Adjusting strain along [010] under uniaxial stress to reach a set volume per atom in TiSiO4 (P2)

Runs with SevenNet-0 in SevenNet 0.13.0 were made to find the strain along [010] under uniaxial stress at which TiSiO4 (P2) had a volume per atom of 16.583 Å³, within 0.010 Å³. Only the settings -3.6, -2.4, -1.2 and 0 % were available for the runs.

The search began at 0 %, which gave 16.757 Å³.

Because stretching a crystal usually gives it more volume, a result that was too high indicated which side to search next. The workflow ran -1.2 % and obtained 16.680 Å³.

A linear estimate from the last two runs put the target at about -2.7 %, so the next run was made at the nearest available setting, -2.4 %. It gave 16.582 Å³.

This was within the tolerance of the target, and the search ended after three runs.